At what biaxial strain in the (001) plane does the minimum direct gap of ZrHfO4 (Pc) come to 4.04 eV, within 0.02 eV? Calculations with BLYP in SIESTA 5.4.2 answer this. All calculations start from crystal structures relaxed with PBEsol. The available settings are limited to -4.5, -3, -1.5 and 0 %.

At 0 %, the first calculation yields 4.22 eV. The value from the first run, made at one end of the range of settings, is too high. The remaining candidates all lie on one side of it. Taking -1.5 % next, we get 4.15 eV. Drawing a straight line through the last two results, we expect the target near -3.9 %. We take the closest available setting, -4.5 %, and get 3.85 eV. A linear estimate from the last two runs points to about -2.6 %. The nearest setting we can use is -3 %, and it gives 4.03 eV. This is close enough to the target, and no further runs are needed.